The pressure at which the effective hole mass of CSO (R3m) reaches 4.0 mₑ within 0.2 mₑ is sought. It is determined by r2SCAN-L calculations with VASP. Structures relaxed beforehand with HSE06+D3 were used. The settings available for runs are limited to 0, 1.5, 3 and 4.5 GPa.

A first run is made at 1.5 GPa, giving 3.6 mₑ.

Since the result is too low and one run does not show the direction, 0 GPa is tried next. The result is 4.8 mₑ. The target of 4.0 mₑ is bracketed by the adjacent settings 0 GPa and 1.5 GPa, neither of which is close enough. The best available result is therefore 3.6 mₑ, from 1.5 GPa. A straight line between the two results reaches 4.0 mₑ at approximately 1.0 GPa.